The question here is which thickness of a film with (11-20) faces brings the mean nearest-neighbour distance of MoN (WC type) to 2.1246 Å within 0.0010 Å. It is answered with PBE calculations in VASP 6.6.1. The choice is limited to 4.3, 5.7, 7.2 and 8.6 Å, because runs were possible only at these settings.

Starting at 7.2 Å gives a value of 2.1221 Å.

This lies below the target. To find out which way to go, a second run is made at 8.6 Å, and it gives 2.1248 Å.

The difference from the target is within the tolerance, and the search was complete after two runs.